Target uniaxial stress of MnFe2Ni5Pt4 (P4mm) reached through the strain along [001] under uniaxial stress

The strain along [001] under uniaxial stress at which the uniaxial stress of MnFe2Ni5Pt4 (P4mm) reaches −1.86 GPa, within 0.40 GPa, is sought by calculations with PET-OMat-S in UPET. Calculations are available for -3, -1.5, +1.5 and +3 % only.

The search is started at +1.5 %, which gives 2.37 GPa. The result is too high, and more stretching needs more tensile stress. The next setting is therefore −3 %, for which −3.98 GPa is obtained. From the last two runs, a straight line suggests about −1.5 %. The closest setting available is −1.5 %, which yields −2.13 GPa. With this, the tolerance is satisfied. In total, three runs were made.